Take WSnO4 (P4/mmm). We change its biaxial strain in the (110) plane until the strain normal to the plane is −0.89 %, within 0.10 %. The calculations are PET-OMAD-S, done in UPET. Nothing between the listed points is computed. The available settings are -2.4, -1.2, +1.2 and +2.4 %.

The search begins at +1.2 %, which gives −0.45 %. Right now we are too high. From physics, a crystal that is stretched in a plane usually gets thinner across it. So the next run should use +2.4 %. That run gives −0.84 %. This meets the target −0.89 % within the tolerance. No more runs are needed.